This search covers 12 crystals that contain tellurium. The target mean nearest-neighbour distance is 2.1279 Å, with a tolerance of 0.0300 Å. One candidate at a time is calculated with PBE, using GPAW.

The table below lists the mean atomic mass of each candidate. These values are already known.

| candidate | structure | mean atomic mass (u) |
|---|---|---|
| PdTe | NiAs type | 117.0 |
| Ta2NbTe6 | Cm | 135.6 |
| Sc2GeTe2Se2 | Imm2 | 82.2 |
| GaAuTe2 | R-3m | 130.5 |
| Zn2TeS | P4/mmm | 72.6 |
| SnBiSbTe4 | I-4m2 | 137.1 |
| Zn2Cd2TeS3 | P3m1 | 72.4 |
| Mn2CuBiTe4 | Cm | 111.6 |
| CaPb2TeO6 | Fm-3m | 67.8 |
| GeBi2Te2Se2 | Imm2 | 129.1 |
| LiInTe2 | P-4m2 | 94.2 |
| KLaMgTeO6 | F-43m | 42.6 |

We use a rule from earlier results for crystals that contain tellurium. In these crystals, the mean nearest-neighbour distance mostly rises with the mean atomic mass. So a higher mean atomic mass points to a larger mean nearest-neighbour distance.

The first candidate is CaPb2TeO6. Its mean nearest-neighbour distance comes out at 2.1679 Å. This result is too high. A crystal with a lower mean atomic mass is tried next. That is KLaMgTeO6, with a mean atomic mass of 42.6 u. It gives 2.1178 Å. This value is close enough to 2.1279 Å. The search is complete after two runs.